Here we search for the number of layers that brings the band gap of SnSeS (P2/m) to 2.141 eV, to within 0.006 eV. Each trial is a calculation with PBE0 in the unnamed code. For these calculations we started from crystal structures that had been relaxed with PBE+D3(BJ). Only 1, 2, 3 and 5 layers are available as settings for the runs, and any answer must be chosen from among them.

At 1 layer, the starting point of the search, the result is 2.227 eV. Since the first run sat at the edge of the available settings and its value was too high, all remaining candidates lie on one side. Of these, 3 layers comes next, and it gives 2.137 eV. The result lies within the tolerance, which means the search is finished. Reaching 2.141 eV took two runs.